At which strain along [1-100] under uniaxial stress does the band gap of Ga2SeS (P3m1) reach 1.03 eV, within 0.01 eV? We answer this with PBE+D3(BJ) calculations in GPAW. Only the settings -1, 0, +1 and +2 % are available for runs.

The first run, at 0 %, gives 1.12 eV. The value is too high. With only one run we cannot yet tell which direction lowers it, so a second run follows at +1 %: 1.03 eV. The result is within the tolerance, so no more runs are needed. The search took two runs.